### Screening sheets that contain platinum to match a target ionisation energy

Which of 8 sheets that contain platinum had an ionisation energy of 5.503 eV, within 0.030 eV? To find out, we calculated the ionisation energy of one candidate at a time, using LDA in GPAW. All structures had been relaxed with rev-vdW-DF2 before we ran the calculations described here.

We began by looking up the band gap of each candidate, which earlier calculations had already provided. These values are collected here.

| candidate | form | band gap (eV) |
|---|---|---|
| PtSnP2Se6 | 2 layers | 0.8 |
| PtSeS | 2 layers | 0.5 |
| PtSe2 | 2 layers | 0.3 |
| PtSn3Se8 | single layer | 0.8 |
| MnPtS4 | single layer | 0.4 |
| PtSnS4 | 2 layers | 0.9 |
| PtS2 | single layer | 1.7 |
| PtSnSe2S2 | 2 layers | 0.6 |

We used a trend seen in earlier results for sheets that contain platinum: those with a larger band gap mostly had a higher ionisation energy. This guided which candidate we picked.

The first candidate was PtSe2, and its ionisation energy came out as 5.161 eV. The last value was too low, so we looked for a larger band gap. With 0.6 eV, PtSnSe2S2 fit, and it gave 5.652 eV. Using a linear estimate from the last two results, we expected the target at a band gap of about 0.5 eV. Among the remaining candidates, PtSeS was nearest, at 0.5 eV. It gave 5.504 eV. The value lay within the tolerance, so this crystal was the one, and the search was complete after three runs.